For HfTi3O8 (Cm), the lattice parameter c should come to 8.66 Å, within 0.03 Å, and the task is to find the pressure that does this. Calculations are made with PBE in VASP. The setup allows runs at 0, 5, 10 and 20 GPa, with no settings in between or beyond these.

I start at 0 GPa, which gives 8.84 Å. The value so far is too high. Since pressure usually shortens the lattice parameters, the next run moves to 5 GPa, which gives 8.73 Å. A straight line through the last two runs reaches the target at about 8.2 GPa. The nearest available setting is 10 GPa, which gives 8.57 Å. The available settings do not allow a result within the tolerance of the target. The two neighbours 5 GPa and 10 GPa bracket the target of 8.66 Å, but both miss it. The better of them is 5 GPa, with 8.73 Å. Drawing a straight line between their results, the target is reached at about 7.2 GPa.